The aim is to find the pressure at which AlBN2 (P3m1) has a minimum direct gap of 6.625 eV, to within 0.010 eV. The runs use G0W0@PBE in ABINIT. All structures had been relaxed with PBEsol before these calculations. Only a fixed set of settings can be run here: 0, 2, 4 and 8 GPa.

A first run at 0 GPa comes out at 6.468 eV. We started at the end of the range, and the result came out too low. That leaves settings on one side only. Next is 2 GPa, which gives 6.547 eV. Drawing a straight line through the last two results gives roughly 4.0 GPa. The nearest setting we can use is 4 GPa, and it gives 6.623 eV. Close enough to the target of 6.625 eV. The search ends after three runs.